For Si5Pb3 (Pmm2), we look for the strain along [100] under uniaxial stress that gives a uniaxial stress of 0.3 GPa (within 0.1 GPa). Calculations with r2SCAN in the unnamed plane-wave code will tell us. Runs are possible at -1, -0.5, +0.5 and +1 %, and at no other setting.

Run one, at −1 %, gives −0.6 GPa.

So far the value is too low. Since more stretching needs more tensile stress, the search moves to +0.5 %. That run gives 0.4 GPa. This is within the tolerance, and the search ends. In total we made two runs.